Goal: find the share of Sb replaced by As that gives InSb (zinc blende) a mean nearest-neighbour distance of 2.631 Å, to within 0.009 Å. Method: PBEsol in the unnamed code. The setting is limited to a fixed set. It can take 0, 25, 50, 75 and 100 %, and nothing in between.

The search begins at 25 %, where the value is 2.730 Å. That is above the target. A single run cannot tell the direction, so we also try 50 %. It gives 2.701 Å. Not far enough yet. The next run goes on to 75 %. It gives 2.670 Å. The last step went the right way, but not far enough. So we go further, to 100 %. This gives 2.636 Å. This is within the tolerance. The search ends after four runs.